The target is a minimum optical phonon frequency of 39 cm⁻¹ for CO2 (R-3c), with a tolerance of 2 cm⁻¹, and the setting to be varied is the pressure. The calculations are done with PET-OMAD-S+D3(BJ) in UPET 0.3.1. The calculations are possible at the settings 0, 1, 2, 3 and 4 GPa and at no others.

The initial run is made at 0 GPa and gives 11 cm⁻¹. The search began at one of the two extreme settings, and the value obtained there was too low. This leaves only the settings on a single side as options, and 1 GPa was run next. It gave 25 cm⁻¹. Drawing a straight line through the last two runs places the target near 2.0 GPa. The closest setting that can be used is 2 GPa, and there the result is 35 cm⁻¹. The direction of the last step was right, but its size was not sufficient. At 3 GPa, further along, the calculation gives 40 cm⁻¹. This is close enough to the target to end the search, which took four runs in total. If the results are interpolated, the setting for exactly 39 cm⁻¹ comes out at roughly 2.80 GPa.